## Screening sheets that contain antimony for a specified ionisation energy

Among 11 sheets that contain antimony, an ionisation energy of 5.15 eV, within 0.10 eV, is sought. Each candidate is calculated in turn with HSE06 in VASP 6.6.1. Structures were relaxed beforehand with PBEsol.

Earlier calculations provide the band gap listed below for each candidate.

```
candidate      band gap (eV)
LiSbBr4                2.758
GeSnSb4Te4Se4          0.514
Sr2SbPSe6              2.634
SbBrO                  2.571
BiSbBr6                3.305
MnBiSbTe4              1.081
Sb2As2Te5S             0.754
BiSbI6                 2.924
BSb                    0.575
BiSbCl6                3.701
BiSb3TeSe5             1.004
```

Within sheets that contain antimony, earlier results show band gap and ionisation energy mostly rising together, a larger band gap with a higher ionisation energy. This guides the search.

The search starts with BiSbI6, which gives 6.65 eV.

Too high. Next is a crystal with a smaller band gap: BiSb3TeSe5, at 1.004 eV. It gives 5.73 eV.

This is too high, so the next candidate has a smaller band gap: GeSnSb4Te4Se4, with 0.514 eV. It gives 5.08 eV.

The result is within the tolerance. This crystal is the one sought, found after three runs.